### Finding the biaxial strain in the (0001) plane that gives Ti3VC2N2 (R3m) a chosen mean nearest-neighbour distance

The question here is at which biaxial strain in the (0001) plane the mean nearest-neighbour distance of Ti3VC2N2 (R3m) reaches 2.092 Å, to within 0.002 Å. We answer it with PET-MAD-S 1.6 calculations in UPET. The available settings are -4.5, -3, -1.5 and 0 %. Any answer therefore has to be one of these values.

To start, we try −3 %, which gives 2.076 Å.

The result so far is too low. Since stretching a crystal usually moves its atoms apart, the next setting should lie on the side that corrects this, so we ran 0 %, which gave 2.100 Å.

A straight line through the last two runs reaches the target at about −1.0 %. The nearest available setting is −1.5 %, which gives 2.088 Å.

Neither −1.5 % nor 0 % gives a result within the tolerance, although the target of 2.092 Å lies between them and they are neighbours among the available settings. We therefore take −1.5 % as the closest, with 2.088 Å. If the result changed linearly between the two, the target would be reached at about −1.0 %.